## Search over strain along [001] under uniaxial stress for a given minimum direct gap of ZrHf2SnO8 (P1)

The runs below seek the strain along [001] under uniaxial stress at which ZrHf2SnO8 (P1) has a minimum direct gap of 4.370 eV, within 0.007 eV. All of them were carried out with r2SCAN in VASP. Calculations in this data set can be run only at 0, +0.8, +1.6 and +2.4 %, and no intermediate settings are available.

A first calculation at 0 % returns 4.224 eV. The search began at one end of the settings, where the result turned out too low. Only one direction was left open after that, and the following run, at +0.8 %, gave 4.275 eV. Drawing a straight line through the two most recent results puts the target at about +2.29 %. The closest setting that can be used is +2.4 %, which gives 4.372 eV. The result falls within the tolerance around the target 4.370 eV, which ended the search after three runs.